### The pressure at which Si2GeO6 (C222) reaches a chosen mean nearest-neighbour distance

Using PBEsol in VASP, I searched for the pressure at which the mean nearest-neighbour distance of Si2GeO6 (C222) equals 1.6065 Å, within a tolerance of 0.0010 Å. Runs are possible only at the following settings: 0, 2.5, 5, 7.5 and 10 GPa.

The calculation at 0 GPa, the first of the series, gave 1.6304 Å. It is known that pressure usually brings the atoms closer together. As the value was too high, the next run used 5 GPa, and the result was 1.6174 Å. A linear estimate from the last two runs places the target at about 9.2 GPa. I ran the nearest available setting, 10 GPa, and obtained 1.6065 Å. As this is within the tolerance, no further runs were needed. The search took three runs in total.